For TiWSi2 (P-6m2), the share of Si replaced by Ga is varied until the lattice parameter c equals 7.92 Å within 0.02 Å. Each run uses PBE in VASP. Runs are possible only at the following settings: 0, 5.56, 12.5 and 25 %.

A first calculation at 12.5 % gives 7.99 Å. Too high. A second run at 5.56 % is needed to see which way the value moves. It gives 7.95 Å. Fitting a straight line to the last two results puts the target near 0.4 %. The run is made at 0 %, the nearest available setting, and gives 7.87 Å. Final state of the search: no setting within the tolerance. The results for the neighbouring settings 0 % and 5.56 % enclose 7.92 Å. Of the two, 5.56 % comes closest, at 7.95 Å. The straight-line estimate for reaching the target is about 3.5 %.